The question is at which share of Ti replaced by Nb the lattice parameter a of TiN (rock salt) reaches 4.247 Å, within 0.001 Å. I answered it with r2SCAN calculations in VASP. The calculations can only be done at 0, 3.7, 6.25 and 12.5 %. Any answer has to come from that set.

The first run, at 12.5 %, gives 4.264 Å. Since the first run used an extreme setting and its value was too high, the search can only move one way from there. The next run, with 6.25 %, gave 4.252 Å.

Drawing a straight line through the last two results puts the target at roughly 3.6 %. The closest available setting, 3.7 %, gives 4.247 Å. This one is inside the tolerance, which ends the search.